## Surface energy of NiTe2 (CdI2 type) versus thickness of a film with (10-10) faces: search for a target value

Target: a surface energy of 0.523 J/m² for NiTe2 (CdI2 type), within 0.006 J/m². The thickness of a film with (10-10) faces is varied, and each run is calculated with PBEsol in VASP. Results can be obtained for 6.6, 10, 13.3 and 16.6 Å, but not for intermediate or other settings.

Starting at 16.6 Å, the result is 0.644 J/m². With the value of the first run too high at the extreme setting, the search can proceed in one direction only. It continues with 13.3 Å, giving 0.634 J/m². The direction was right, the step too short. A run further on, at 6.6 Å, gives 0.522 J/m². This lies within the tolerance, and the search is complete.